We wish to determine the biaxial strain in the (0001) plane for which MgZn2O3 (P3m1) has a maximum zone-centre phonon frequency without LO shift of 642.92 cm⁻¹, allowing a tolerance of 2.00 cm⁻¹. Each trial is a calculation with PBEsol, carried out in the unnamed plane-wave code. The admissible settings for a run are -3, -2, -1 and 0 %. No other values can be treated.

We begin at 0 %, which yields 619.61 cm⁻¹. The first run was placed at one end of the range of settings, and its result came out too low. Only settings on one side are left to try, so the search moves to -2 %, which gives 643.29 cm⁻¹. The result therefore meets the target within the tolerance. In total, two runs were needed.